Which of 10 crystals of space group R3m has a band gap of 2.5 eV, within 0.1 eV? The band gap is calculated with PBEsol in Quantum ESPRESSO for one candidate at a time. Before these calculations, all structures were relaxed with PBE.

For all candidates, the mean atomic mass is already available, as listed below.

```
candidate     mean atomic mass (u)
Mg5Se2S3                        38
KIO3                            43
Ga2In3Sb2As3                    95
AlIn4Sb5                       110
GaIn3P4                         67
GaIn3As4                        89
Ga3Sb2P5                        61
Al2AsP                          40
CdHg4TeS4                      117
Al5In2As5P2                     57
```

Within crystals of space group R3m, earlier results link a higher mean atomic mass to a smaller value of band gap in most cases. The candidates are chosen accordingly.

1. The first candidate is GaIn3P4, with a band gap of 0.3 eV.
2. Too low a value calls for a lower mean atomic mass, so Mg5Se2S3 (38 u) follows. It gives 2.5 eV.

This crystal fulfils the condition, which concludes the search.